Search for the strain along [11-20] under uniaxial stress that gives GaIn5N6 (P3m1) a target mean nearest-neighbour distance

For GaIn5N6 (P3m1), the strain along [11-20] under uniaxial stress is varied until the mean nearest-neighbour distance equals 2.097 Å within 0.001 Å. All runs use PBEsol in VASP 6.6.1. No settings other than -3, -2, -1 and 0 % are available for runs.

At -3 %, the first result is 2.091 Å. The value so far is too low. Since stretching a crystal usually moves its atoms apart, -2 % was run next. It gave 2.094 Å. The last two runs, joined by a straight line, point to about -1.0 %. At -1 %, the nearest available, 2.097 Å is obtained. This is within the tolerance of the target, and the search ends.